## Finding the biaxial strain in the (010) plane that gives FeB2 (Pnma) a target volume per atom

Runs with PET-OMat-S+D3(BJ) in UPET 0.3.1 are to find the biaxial strain in the (010) plane at which the volume per atom of FeB2 (Pnma) is 7.15 Å³, within 0.02 Å³. Only -2, -1, 0, +1 and +2 % are available as settings.

Run 1, at 0 %, gives 7.05 Å³. Because stretching a crystal usually gives it more volume and the current value is too low, +2 % is tried next. It gives 7.27 Å³. The last two points, joined by a straight line, give about +0.9 %. Closest available is +1 %, giving 7.16 Å³. That meets the target of 7.15 Å³ within tolerance after three runs. Search complete.